I search for the biaxial strain in the (001) plane that gives Ta2NbSi6 (C222) a strain normal to the plane of −0.664 % (tolerance 0.070 %), calculating with r2SCAN in VASP 6.6.1. Runs are possible at -2, -1, +1 and +2 % only, so I have to work with those points.

At +1 % the first run gives −0.333 %.

A crystal that is stretched in a plane usually gets thinner across it. With the current value too high, that points me to +2 %, and the run there gives −0.653 %.

That is inside the tolerance, and I need no further runs.